### Determination of the biaxial strain in the (10-10) plane that yields a prescribed band gap in MgO (wurtzite)

Calculations with HSE06@PBE in GPAW are used to find the biaxial strain in the (10-10) plane for which MgO (wurtzite) attains a band gap of 4.96 eV, to within 0.01 eV. The crystal structures had previously been relaxed with PBE. The settings considered here are restricted to -2, -1, 0, +1 and +2 %.

Starting at 0 %, the calculation gives 4.99 eV. The result exceeds the target. A second run, at -1 %, is needed to establish the direction, and it gives 5.01 eV. As the last step led away from the target, the setting is moved the other way, to +1 %, resulting in 4.96 eV. This lies within the tolerance, and the search was concluded after three runs.